# Tuning the density of Mg (hcp) by biaxial strain in the (10-10) plane

At what biaxial strain in the (10-10) plane does Mg (hcp) have a density of 1.77 g/cm³, to within 0.01 g/cm³? I find out with calculations in LAMMPS, using MEAM. Only the settings -1.5, 0, +1.5 and +3 % are open to calculation.

Beginning with 0 %, I get 1.74 g/cm³.

Because stretching a crystal usually lowers its density, a value that is too low tells me which side to search. I choose -1.5 % and obtain 1.77 g/cm³.

This result lies close enough to 1.77 g/cm³, and the search ends after two runs.